We want the biaxial strain in the (001) plane at which AlIn3As2P2 (Cm) has an in-plane stress of 1.333 GPa, give or take 0.200 GPa, and find it with PET-OMat-S in UPET. The set of possible runs is fixed: -2, -1, +1 and +2 %.

The search begins with a run at +1 %, giving 0.988 GPa. So far the result is too low, and we know that more stretching needs more tensile stress. That points to +2 % as the next setting. It gives 1.925 GPa. The target of 1.333 GPa sits between the values for the adjacent settings +1 % and +2 %, and neither lies within the tolerance. The search therefore stops with no setting found. The best of the two is +1 %, at 0.988 GPa, and linear interpolation suggests the target would be reached at about +1.4 %.